## Tuning the band gap of KMgF3 (cubic perovskite) by biaxial strain in the (001) plane

At which biaxial strain in the (001) plane does KMgF3 (cubic perovskite) have a band gap of 6.89 eV, within 0.02 eV? To be answered by PBEsol calculations in Quantum ESPRESSO. Runs are available only at 0, +1, +2 and +3 %.

The first calculation, at 0 %, gives 7.17 eV. Result of the first run is above the target. That run already sat at the limit of the range, so the search can only move one way. +2 % gives 6.95 eV. From a linear fit to the last two runs, target near +2.5 %. Closest setting +3 % gives 6.84 eV. No setting meets the tolerance. +2 % and +3 % are neighbouring settings and the target of 6.89 eV lies between their results, but neither is close enough. Closest: +3 %, at 6.84 eV. Linear interpolation between the two reaches the target at about +2.5 %.